**Finding the biaxial strain in the (0001) plane that gives ZnTe (wurtzite) the wanted mean nearest-neighbour distance**

For ZnTe (wurtzite), the mean nearest-neighbour distance should come to 2.613 Å, within 0.002 Å, and the task is to find the biaxial strain in the (0001) plane that does this. Calculations are made with PBE+D3(BJ) in Quantum ESPRESSO 7.5. The setup allows runs at -1.5, 0, +1.5 and +3 %, with no settings in between or beyond these.

I start at +3 %, which gives 2.651 Å.
The value so far is too high. Since stretching a crystal usually moves its atoms apart, the next run moves to 0 %, which gives 2.634 Å.
Still short of the target in the same direction. The run at −1.5 % gives 2.613 Å.
This lies within the tolerance of the target, so the search ends here.